We want the biaxial strain in the (110) plane at which NiCu9Pt2 (P4/mmm) has a density of 12.284 g/cm³, give or take 0.020 g/cm³. The runs below use LDA in VASP. You can't pick an arbitrary value here. Runs are possible only at -3, -2, -1 and 0 %.

Starting at 0 %, the run gives 12.180 g/cm³. The value so far is too low. Since stretching a crystal usually lowers its density, the next setting to try is −2 %, and that gives 12.401 g/cm³. A linear estimate from the last two runs says about −0.9 %. So the next run is at −1 %, the nearest available, giving 12.291 g/cm³. That is within the tolerance, so the search stops here.